# A screen of tin-doped crystals that contain phosphorus for a chosen substitution energy

Which of 9 tin-doped crystals that contain phosphorus has a substitution energy of 1.624 eV, within 0.020 eV? To answer this, we run PBEsol calculations in VASP 6.6.1, one candidate at a time. Each candidate's change in volume per atom is known from earlier calculations. The values are as follows.

```json
[
  {"candidate": "Ga3As2P", "crystal structure": "P3m1", "defect": "Sn-doped, cell of 24 atoms", "change in volume (%)": 3.0},
  {"candidate": "Ru4AsP", "crystal structure": "P4mm", "defect": "Sn-doped, cell of 24 atoms", "change in volume (%)": 1.8},
  {"candidate": "Al4SbP3", "crystal structure": "P-43m", "defect": "Sn-doped, cell of 32 atoms", "change in volume (%)": 0.1},
  {"candidate": "Ga3AsPN", "crystal structure": "P3m1", "defect": "Sn-doped, cell of 24 atoms", "change in volume (%)": 1.8},
  {"candidate": "CaCd2P2", "crystal structure": "P-3m1", "defect": "Sn-doped, cell of 30 atoms", "change in volume (%)": 2.2},
  {"candidate": "Al3Ga2P5", "crystal structure": "Imm2", "defect": "Sn-doped, cell of 30 atoms", "change in volume (%)": 1.2},
  {"candidate": "Ga4In3P7", "crystal structure": "Cm", "defect": "Sn-doped, cell of 28 atoms", "change in volume (%)": 0.9},
  {"candidate": "InBP2", "crystal structure": "R3m", "defect": "Sn-doped, cell of 28 atoms", "change in volume (%)": -0.3},
  {"candidate": "Ga2In4As5P", "crystal structure": "P3m1", "defect": "Sn-doped, cell of 36 atoms", "change in volume (%)": 1.2}
]
```

Earlier results show a trend for tin-doped crystals that contain phosphorus. When their change in volume per atom is larger, their substitution energy is mostly higher as well, so I let this guide the choice.

The first candidate is Sn-doped Al4SbP3, and its substitution energy is 1.579 eV. To raise the result, we look for a crystal with a larger change in volume per atom. Sn-doped Ga4In3P7, at 0.9 %, gives 1.107 eV. The rule of thumb fails for Sn-doped Ga4In3P7, whose result lies further from the target. Clearly the change in volume per atom does not tell the whole story, and the search goes on. With the result below the target, we turn to a larger change in volume per atom. The candidate Sn-doped CaCd2P2 has a change in volume per atom of 2.2 % and gives 1.623 eV. The search stops here, after three runs, because this crystal meets the target closely enough.